# The volume per atom of Ni2Ge (P6_3/mmc) as the pressure is varied

Our question concerns Ni2Ge (P6_3/mmc): what pressure brings its volume per atom to 10.396 Å³, give or take 0.040 Å³? To find out, we run LDA calculations in CP2K 2026.2. For this task, the runs have been set up at 0, 5, 10, 15 and 20 GPa and at no other settings.

We begin with a run at 0 GPa, which gives 11.035 Å³. Since the value is too high and pressure lowers the volume per atom, there is no need to test settings on the other side. The next run, at 5 GPa, produces 10.801 Å³.

A straight line through the last two runs reaches the target at about 13.7 GPa. The nearest available setting is 15 GPa, and it gives 10.405 Å³. This meets the target of 10.396 Å³ within the tolerance, and the search is complete.

The runs discussed so far are summarised below, in the sequence in which they were performed.

| pressure (GPa) | volume per atom (Å³) |
|---|---|
| 0 | 11.035 |
| 5 | 10.801 |
| 15 | 10.405 |